A screen of crystals of space group I4/mmm for a chosen Fermi velocity

We search 9 crystals of space group I4/mmm for one with a Fermi velocity of 16.02 ×10⁵ m/s to within 0.50 ×10⁵ m/s, running rSCAN calculations in VASP one candidate at a time.

Earlier work has given us the volume per atom for all candidates, shown in the following table.

| candidate | volume per atom (Å³) |
|---|---|
| Sn | 27.223 |
| MnAu2 | 16.739 |
| TiW2 | 15.772 |
| TiAl3 | 15.622 |
| NbW2 | 16.443 |
| VAl3 | 14.399 |
| In | 26.322 |
| W2Mo | 15.678 |
| TaW2 | 16.367 |

Earlier results give us a hint for crystals of space group I4/mmm. Those whose volume per atom is larger mostly have a Fermi velocity that is higher, so we pick candidates with that in mind. For MnAu2, the first candidate, we obtain 8.67 ×10⁵ m/s. Too low. We move to In, whose volume per atom is larger at 26.322 Å³, and get 15.94 ×10⁵ m/s. With this result within the tolerance, we have found our crystal after two runs in total.